The question here is which of 9 crystals of space group I4/mcm has a minimum direct gap of 2.735 eV, within 0.090 eV. The minimum direct gap was calculated with PBEsol in FLEUR MaX-R8.1, for one candidate at a time. Before these calculations, the structures were relaxed with a different method, r2SCAN. We list below the mean atomic mass of all candidates, which is known beforehand.

| candidate | mean atomic mass (u) |
|---|---|
| AlInO3 | 38.0 |
| TlAgI2 | 141.5 |
| InTlS2 | 95.8 |
| InTlSe2 | 119.3 |
| TlS | 118.2 |
| TlBiSe2 | 142.8 |
| InTlTe2 | 143.6 |
| ScAlO3 | 24.0 |
| SrZrO3 | 45.4 |

For crystals of space group I4/mcm, earlier results indicate that the minimum direct gap is mostly smaller where the mean atomic mass is higher. The choice of candidates follows this trend.

Starting with InTlS2, we obtain a minimum direct gap of 0.786 eV.

The value lies below the target. A crystal with a lower mean atomic mass is therefore next: ScAlO3, whose mean atomic mass is 24.0 u. It gives 2.776 eV.

That matches the target of 2.735 eV, so this is the crystal sought, found after two runs.